Finding the pressure that gives NbO2 (rutile) a chosen lattice parameter c

We want to find the pressure at which NbO2 (rutile) has a lattice parameter c of 2.930 Å, give or take 0.002 Å. To get there we run PBE calculations in VASP. Keep in mind that runs are possible only at 0, 2, 4, 6 and 8 GPa, and at no other setting.

A first run at 0 GPa gives 2.944 Å. Here the physics tells us where to go: pressure usually shortens the lattice parameters. Our value is too high, so we step to 2 GPa and get 2.934 Å. Closer, but not there yet. Going further, to 6 GPa, gives 2.915 Å. We know the answer lies somewhere between 2 GPa and 6 GPa. So we pick 4 GPa in that range and get 2.924 Å. The target lies between the results for 2 GPa and 4 GPa, which are neighbouring settings, but neither result is within the tolerance. The closest is 2 GPa, with 2.934 Å. A straight line between the two results reaches 2.930 Å at about 2.8 GPa.